**Searching among crystals of space group Pm for a given volume per atom**

Which of 12 crystals of space group Pm has a volume per atom of 14.86 Å³, to within 0.60 Å³? To answer this, the volume per atom is calculated for one candidate at a time, with PBE+D3(BJ) in CP2K. The mean atomic mass of each candidate is known already. The values are these:

| candidate | mean atomic mass (u) |
|---|---|
| Sb4Te4SeS | 110.8 |
| CuAg5Sn2 | 105.0 |
| Ba2SrPbI2Cl2F4 | 80.8 |
| Bi4Sb4Te5SeS6 | 111.6 |
| Si2Ge5C5 | 39.9 |
| Mg2GeSnO4 | 38.0 |
| Bi2Sb2Te3Se3 | 128.1 |
| Bi3SbTe6 | 151.4 |
| Sb4TeSeS2I4 | 105.4 |
| Ga3InAs3P | 72.5 |
| Cd4TeSeS2 | 90.0 |
| Rb3KCl2F2 | 50.5 |

Earlier results for crystals of space group Pm show that those with a higher mean atomic mass mostly have a larger volume per atom. This guides the choice of the next candidate. For the first candidate, Bi2Sb2Te3Se3, the volume per atom comes out at 30.09 Å³. The result is above the target. We therefore move to a lower mean atomic mass and take Rb3KCl2F2 (50.5 u), which gives 30.97 Å³. Contrary to the rule of thumb, Rb3KCl2F2 takes us further from the target. Clearly mean atomic mass is not the only factor, and we continue. As the result lies above the target, the next choice is Mg2GeSnO4, with a lower mean atomic mass of 38.0 u. It gives 15.16 Å³. This crystal is therefore the one we were looking for, and no further candidates need checking.